Calculations with PBE in GPAW were made one candidate at a time to find which of 8 films with (110) faces that contain copper had a net spin moment per atom of 1.19 μB, with a tolerance of 0.04 μB.

Earlier calculations had already given the mean nearest-neighbour distance for every candidate. These values are collected below.

```
candidate	crystal structure	film	mean nearest-neighbour distance (Å)
Ti2Cu5Au3(110)	–	10 Å, Ti at the surface	2.6741
NiCuRu(110)	I4mm	7.3 Å	2.4785
AlCoCu(110)	half-Heusler	3.9 Å	2.3952
Co2Cu(110)	I4/mmm	5.4 Å	2.4239
MnZn2Cu(110)	P4/mmm	7.7 Å	2.5847
CoCu2Ag(110)	P4/mmm	3.8 Å	2.4493
Fe3Ni5Cu2(110)	–	9 Å, Cu at the surface	2.4790
YZr2Cu3(110)	–	7 Å, Zr at the surface	2.8263
```

In choosing among the candidates, use was made of earlier results for films with (110) faces that contain copper: those with a larger mean nearest-neighbour distance had mostly shown a smaller net spin moment per atom.

1. A first calculation, for NiCuRu(110), gave a net spin moment per atom of 0.32 μB.
2. As the value was below the target, Co2Cu(110) was calculated next, having a smaller mean nearest-neighbour distance, 2.4239 Å. It gave 1.21 μB.

With this, the crystal in question had been found, and the search concluded.